**Finding the pressure that gives GaB3AsN3 (Cm) a chosen density**

At what pressure does the density of GaB3AsN3 (Cm) reach 4.066 g/cm³, to within 0.020 g/cm³? We answer this with calculations using LDA in CP2K. We can carry out runs at 0, 2, 3 and 4 GPa and at no other settings.

At 0 GPa, the starting point, the result is 3.882 g/cm³.

So far the value is too low. Physics gives a clear hint here: pressure raises the density. Following that hint, we move to 3 GPa and obtain 4.146 g/cm³.

Drawing a straight line through the last two results, we expect the target at roughly 2.1 GPa. We run at 2 GPa, the closest available setting, and obtain 4.071 g/cm³.

This result lies within the tolerance, which completes the search.